### Finding a crystal with a wanted substitution energy among mercury-doped crystals

A substitution energy of 6.5 eV, within 0.2 eV, is wanted from one of 13 mercury-doped crystals. Calculations with LDA in VASP 6.6.1 test the candidates one after another.

The table below shows the distance to the site's neighbours of each candidate, as found in earlier calculations.

```
candidate   crystal structure                                                               defect  mean distance to neighbours (Å)
ZnCdTe2                 P-4m2                                           Hg-doped, cell of 32 atoms                             2.79
Al5GaPN5                 P3m1                                           Hg-doped, cell of 36 atoms                             2.24
Sc3AlInN5                 R3m                                           Hg-doped, cell of 40 atoms                             2.30
CdTe              zinc blende                                           Hg-doped, cell of 32 atoms                             2.79
LiAgCl2              I4_1/amd                                           Hg-doped, cell of 32 atoms                             2.83
Mg5Te3Se2                R-3m                                           Hg-doped, cell of 30 atoms                             2.92
Al4AsP3                  Amm2  Hg-doped, −1.2% biaxial strain in the (001) plane, cell of 32 atoms                             2.51
LiAlPI                    R3m                                           Hg-doped, cell of 28 atoms                             2.52
GaIn3O6                    R3                                           Hg-doped, cell of 40 atoms                             2.25
AlIn2Sb2As               Imm2                                           Hg-doped, cell of 30 atoms                             2.69
AlGaIn2As4                R3m                                           Hg-doped, cell of 32 atoms                             2.58
GaIn2N3                  P3m1                                           Hg-doped, cell of 36 atoms                             2.29
TiNbAl2Ru4             P4/mmm                                           Hg-doped, cell of 32 atoms                             2.69
```

Earlier results for mercury-doped crystals link the two properties: a larger distance to the site's neighbours usually means a lower substitution energy. We use this to choose. Starting with Hg-doped TiNbAl2Ru4, we obtain 3.2 eV. That is too low. So we take a crystal with a smaller distance to the site's neighbours: Hg-doped Sc3AlInN5, at 2.30 Å. It gives 6.5 eV. That matches the target of 6.5 eV. The search ends here.